Calculations with SevenNet-l3i5+D3(BJ) in SevenNet 0.13.0 were performed for one candidate at a time, in order to identify among 11 crystals of space group P3m1 one whose elastic constant C12 is 123 GPa, within 4 GPa. Earlier calculations have provided the volume per atom for each candidate. These values are given below.

```
candidate,volume per atom (Å³)
Zn3In2Te6,30.79
Sr2I3Br,41.97
Al2Ga6TeSe7,25.33
AlIn2N3,13.95
Ga3InSe4,25.70
CaLiGaAs2,20.50
LaAgTeO,25.38
TiSnSe2S2,22.16
Si5PbC6,11.41
LaAgSeO,23.11
Zn3HgTe4,29.90
```

For crystals of space group P3m1, earlier results indicate that the elastic constant C12 is mostly lower where the volume per atom is larger. This was taken into account when the candidates were chosen.

First, Zn3In2Te6 was calculated, yielding an elastic constant C12 of 32 GPa. This result is too low, so a candidate with a smaller volume per atom was taken next: Si5PbC6, with a volume per atom of 11.41 Å³. It gave 143 GPa. The two most recent results, joined by a straight line, point to a volume per atom of roughly 14.90 Å³. AlIn2N3, with 13.95 Å³, is the nearest remaining candidate, and its calculation gave 102 GPa. The search was concluded without a match. On the basis of the results obtained and the rule by which the search was guided, the sought crystal would be expected to have a volume per atom between 11.41 Å³ and 13.95 Å³, but none of the remaining untried candidates falls in that range. The closest value found was that of Si5PbC6, at 143 GPa.